# TiSiO4 (P6_3mc): finding the biaxial strain in the (0001) plane that gives a chosen minimum direct gap

This section determines the biaxial strain in the (0001) plane at which TiSiO4 (P6_3mc) attains a minimum direct gap of 3.85 eV, with a tolerance of 0.01 eV. All runs use PBE in CP2K 2026.2. Calculations can be run only at the settings -0.5, 0, +0.5 and +1 %.

We begin at 0 %. The result is 3.91 eV. The result lies above the target. A single run cannot reveal the trend, so the next run is at +0.5 %. The value there is 3.88 eV. By a linear estimate, the target lies at about +1.00 %. The closest setting we can use is +1 %, which gives 3.85 eV. This lies within the tolerance. The search ends here.

The complete sequence of runs is given in the table that follows. Each row corresponds to one run, in chronological order.

| strain (%) | minimum direct gap (eV) |
|---|---|
| 0 | 3.91 |
| 0.5 | 3.88 |
| 1 | 3.85 |